What share of Zn replaced by Mg gives Zn4CdO5 (Cm) a band gap of 0.799 eV, within 0.080 eV? PBE calculations in VASP provide the answer. The choice is limited to 0, 25, 50, 75 and 100 %, since runs are possible only there.

Starting at 0 %, the value is 0.316 eV.

Too low at the end of the range: the first run leaves only one side to search. Running 25 % next gives 0.744 eV. The search therefore ends, since the result is within the tolerance.